Here is how I searched the 11 films that contain ruthenium for one with a surface energy of 1.262 J/m², to within 0.060 J/m². Each surface energy was calculated separately with MACE-MPA-0 in MACE. Each candidate's mean nearest-neighbour distance was already available from earlier calculations, and the table below lists them.

| candidate | crystal structure | film | mean nearest-neighbour distance (Å) |
|---|---|---|---|
| NiRuSi4(11-20) | R-3m | 5.8 Å | 2.34 |
| CoNiRu(11-20) | P3m1 | 6.4 Å | 2.44 |
| IrRu2(100) | Immm | 9.5 Å | 2.62 |
| NiCuRu(010) | Imm2 | 5.4 Å | 2.52 |
| NbRuO4(100) | Cmmm | 6.5 Å | 1.95 |
| Co2RhRu(110) | P4/mmm | 5.6 Å | 2.52 |
| PtRu3(100) | Imm2 | 5.4 Å | 2.58 |
| Ru2Si(001) | Pnma | 11.1 Å | 2.44 |
| YRu2P2(100) | I4/mmm | 8.0 Å | 2.44 |
| Al3NiRu2(010) | Cmmm | 18.5 Å | 2.54 |
| RuSe2(100) | Pnnm | 9.8 Å | 2.41 |

Among films that contain ruthenium, a larger mean nearest-neighbour distance has mostly gone with a higher surface energy in earlier results, which helped decide which candidate to try.

1. My first choice was CoNiRu(11-20), and its surface energy turned out to be 2.429 J/m².
2. Being too high, the result pointed to a crystal with a smaller mean nearest-neighbour distance. That was NbRuO4(100), at 1.95 Å, with a result of 0.868 J/m².
3. Being too low, the result pointed to a crystal with a larger mean nearest-neighbour distance. That was NiRuSi4(11-20), at 2.34 Å, with a result of 1.244 J/m².

That matches 1.262 J/m², so this crystal is the one the search was after.